Finding the biaxial strain in the (010) plane that gives Cd2TeS (Cm) a chosen density

Suppose we want the density of Cd2TeS (Cm) to be 5.300 g/cm³, within 0.009 g/cm³. At which biaxial strain in the (010) plane does this happen? We find out through calculations with PBEsol, run in VASP 6.6.1. Only 0, +1, +2 and +3 % are available as settings for the runs, and any answer must be chosen from among them.

A first run at +2 % gives us 5.356 g/cm³.

Since the result so far is too high and since stretching a crystal usually lowers its density, the sensible next step is +3 %. Running it gives 5.298 g/cm³.

The result lies within the tolerance, which means the search is finished. Reaching 5.300 g/cm³ took two runs.

Interpolating between the calculated points, we estimate that the value would be exactly 5.300 g/cm³ at roughly +2.97 %.